At what biaxial strain in the (001) plane does the Fermi velocity of MnS (rock salt) come to 5.61 ×10⁵ m/s, within 0.03 ×10⁵ m/s? Calculations with revPBE in FLEUR MaX-R8.1 answer this. The crystal structures were relaxed beforehand with PBE. Values exist only at -2.4, -1.2, 0, +1.2 and +2.4 %, with no intermediate settings.

A first calculation at 0 % yields 5.43 ×10⁵ m/s. To learn which way raises the value, which is too low, a second run at −1.2 % follows, with 5.53 ×10⁵ m/s. A linear estimate places the target at about −2.2 %. The run at the nearest setting, −2.4 %, yields 5.60 ×10⁵ m/s. As this lies within the tolerance, no further runs are needed. The search took three runs.

A complete list of the runs, in the order made, follows.

| strain (%) | mean Fermi velocity (×10⁵ m/s) |
|---|---|
| 0 | 5.43 |
| −1.2 | 5.53 |
| −2.4 | 5.60 |